This section looks for the biaxial strain in the (0001) plane that brings the mean nearest-neighbour distance of TiSn2S6 (P-3m1) to 2.5243 Å within 0.0005 Å. Each run is a CHGNet 0.3.0+D3(BJ) calculation in the chgnet package. You can pick from -1.6, -0.8, 0, +0.8 and +1.6 %, and no other settings are possible for the runs.

We start at 0 % and get 2.5305 Å.

It helps to remember that stretching a crystal usually moves its atoms apart. Our value is too high, so -0.8 % is the next setting on the right side, and it gives 2.5271 Å.

From the last two runs, a linear estimate puts the target at roughly -1.46 %. We run at -1.6 %, as close as we can get, and obtain 2.5246 Å.

With 2.5246 Å at -1.6 %, we are within tolerance, so the search ends here after three runs.